**Among crystals that contain indium, a crystal with a given minimum optical phonon frequency**

To find which of 9 crystals that contain indium reaches a minimum optical phonon frequency of 58 cm⁻¹ within 4 cm⁻¹, calculations with r2SCAN+D3(BJ)-ATM in the unnamed code are made candidate by candidate.

The mean nearest-neighbour distance of each candidate is known from earlier calculations and is listed below.

```
candidate          mean nearest-neighbour distance (Å)
Al2InP2N (P3m1)                                 2.2474
AlIn3P4 (P-43m)                                 2.4436
GaInSe2 (R3m)                                   2.5560
In2SbP (P-4m2)                                  2.6452
GaIn3SbAs3 (Amm2)                               2.6019
YScInN3 (Imm2)                                  2.2925
Al2InSbP2 (P3m1)                                2.4263
GaInS2 (P-6m2)                                  2.4293
YV2InO8 (I-4)                                   1.8177
```

The choice is guided by earlier results for crystals that contain indium: in these, a larger mean nearest-neighbour distance mostly comes with a lower minimum optical phonon frequency.

1. The search starts with GaIn3SbAs3, which gives 31 cm⁻¹.
2. Since the result is too low, the next candidate has a smaller mean nearest-neighbour distance. This is Al2InSbP2, at 2.4263 Å, and it gives 49 cm⁻¹.
3. On a straight line through the two latest results, the target lies near a mean nearest-neighbour distance of 2.3385 Å. Among the remaining candidates, YScInN3 (2.2925 Å) is closest and yields 125 cm⁻¹.

Taken together, the results so far and the rule guiding the search place the sought crystal at a mean nearest-neighbour distance between 2.2925 Å and 2.4263 Å. None of the candidates not yet computed falls in that range, so the search closes after three runs without a match. The nearest value came from Al2InSbP2, at 49 cm⁻¹.